Using PBEsol in the unnamed code, I searched for the strain along [0001] under uniaxial stress at which the minimum direct gap of AlGa2In3N6 (P31m) equals 0.67 eV, within a tolerance of 0.02 eV. The calculations can only be carried out at -3, -1.5, 0, +1.5 and +3 %, so the answer is limited to these settings.

I began at 0 %, which gave 0.56 eV.

The result is too low, but a single run cannot indicate the direction. A second run at −1.5 % gave 0.66 eV.

With this result the target is met within the tolerance, after two runs.